The Debye temperature is to be calculated, candidate by candidate, for 12 crystals of space group P-62m until one matches 192.7 K within 5.0 K. All runs use PET-OMat-S in UPET 0.3.1. The mean atomic mass of each candidate is already known and listed below.

```json
[
  {"candidate": "Ta2NbC3", "mean atomic mass (u)": 81.81},
  {"candidate": "Hf6Ga2Mo", "mean atomic mass (u)": 145.15},
  {"candidate": "Co9Rh2Ir", "mean atomic mass (u)": 77.37},
  {"candidate": "CrGaP", "mean atomic mass (u)": 50.90},
  {"candidate": "NbVCrN3", "mean atomic mass (u)": 39.64},
  {"candidate": "Co3W3SiGe2", "mean atomic mass (u)": 100.18},
  {"candidate": "VRuSi", "mean atomic mass (u)": 60.03},
  {"candidate": "Zr6TeSe5", "mean atomic mass (u)": 89.15},
  {"candidate": "NiRu2", "mean atomic mass (u)": 86.94},
  {"candidate": "TiMoSi", "mean atomic mass (u)": 57.30},
  {"candidate": "Sc3Al3Ga2Ru", "mean atomic mass (u)": 50.70},
  {"candidate": "VIrSi", "mean atomic mass (u)": 90.42}
]
```

For crystals of space group P-62m, a lower Debye temperature has mostly been found together with a higher mean atomic mass, and the selection relies on this.

1. For Sc3Al3Ga2Ru, the first candidate, the Debye temperature comes out as 436.9 K.
2. The value is too high. Next comes Co3W3SiGe2, with a higher mean atomic mass of 100.18 u, giving 412.6 K.
3. This is too high, so a crystal with a higher mean atomic mass follows: Hf6Ga2Mo, with 145.15 u. It gives 190.6 K.

Hf6Ga2Mo gives 190.6 K, which meets the target of 192.7 K. In total, three runs were needed.